## Finding the pressure that gives Ga2Cd2O5 (P-3m1) a target minimum direct gap

Using r2SCAN in GPAW 26.7.0, we looked for the pressure at which the minimum direct gap of Ga2Cd2O5 (P-3m1) equals 1.47 eV to within 0.01 eV. The crystal structures used here had been relaxed beforehand with rev-vdW-DF2. The settings open to us are 0, 2, 4 and 6 GPa, and no runs are possible in between.

At 0 GPa, the first calculation yields 1.36 eV. Since the extreme setting we began with gave a value that was too low, the search could only proceed in one direction. Running 2 GPa next gave 1.39 eV. The linear estimate from the last two runs is about 7.3 GPa. The closest setting we can use is 6 GPa, which yields 1.47 eV. With that, the result sits within the tolerance of the target, and the search closes after three runs.